A series of PBEsol calculations with CP2K 2026.2 was used to identify the thickness of a film with (11-20) faces at which the mean nearest-neighbour distance of MoP (WC type) comes to 2.4054 Å, within 0.0008 Å. Calculations are available only at the following settings: 4.8, 6.4, 8 and 9.6 Å.

The first setting, 8 Å, gives a value of 2.4141 Å. This is too high, and since the direction of change is not yet known, a second run was made at 4.8 Å. It gives 2.4038 Å. The target lies between the results at 4.8 Å and 8 Å, so the next run was made at 6.4 Å. It gives 2.4059 Å. The result is within the tolerance, so no further runs were required.